## Mean nearest-neighbour distance of Nb (bcc) as a function of share of Nb replaced by Fe

Which share of Nb replaced by Fe gives Nb (bcc) a mean nearest-neighbour distance of 2.829 Å, to within 0.020 Å? Calculations with PBEsol in Quantum ESPRESSO 7.5 are used to find out. Consider only 0, 25, 50, 75 and 100 %, since runs at any other setting are not possible here.

Start with 100 %. The result is 2.419 Å. The first value is too low, and it was obtained at an end of the range. Only one direction is left. Setting 75 % gives 2.520 Å.

The value moved toward the target but did not reach it, so we continue to 50 %. The result is 2.624 Å. From the last two runs, a linear estimate gives 1 %. The run at the nearest setting, 0 %, yields 2.832 Å. This lies within the tolerance, and the search ends.